The question here is which of 11 crystals that contain hafnium reaches a mean nearest-neighbour distance of 1.9073 Å, give or take 0.0400 Å. We calculated the mean nearest-neighbour distance one candidate at a time, using SevenNet-0 in SevenNet 0.13.0. For every candidate the mean atomic mass is already known, and we list it here.

```
candidate            mean atomic mass (u)
Hf3Ta9In10 (C2/m)                     151
HfGe3O8 (P2/m)                         44
HfNbO4 (I4_1/amd)                      56
HfNbIr2O8 (C2/m)                       65
Zr3HfSe8 (R-3m)                        90
Hf4CN3 (Cmmm)                          96
ZrHfGeSnO8 (I-4)                       49
BaSrHf2O6 (Amm2)                       68
Hf6AlC7 (R-3m)                         84
Ba3ZrHf2O9 (P4/mmm)                    67
HfTi3Si4 (Pm)                          54
```

To pick candidates, we used a trend from earlier results for crystals that contain hafnium. There, a higher mean atomic mass mostly comes with a larger mean nearest-neighbour distance. First we calculated ZrHfGeSnO8: 1.9478 Å. The result is too high. HfGe3O8, with a mean atomic mass of 44 u, is a candidate with a lower mean atomic mass, and it gives 1.9327 Å. That is close enough, so this is the one.